Aim: the pressure that brings the width of the top valence band of ZnGeAs2 (chalcopyrite) to 1.57 eV, within 0.02 eV. Method: PBEsol in the unnamed code. My calculations are restricted to the settings 0, 0.9, 2.1, 4.5, 15, 22.5 and 30 GPa, so I cannot evaluate any value in between.

The first run, at 4.5 GPa, gives 1.64 eV. With the value above the target and only one run done, I probe at 22.5 GPa. The result is 2.07 eV. From a straight line through the last two results, I expect the target near 1.57 GPa. At 2.1 GPa, the nearest setting I can use, the result is 1.57 eV. With this the target is met, and I close the search after three runs.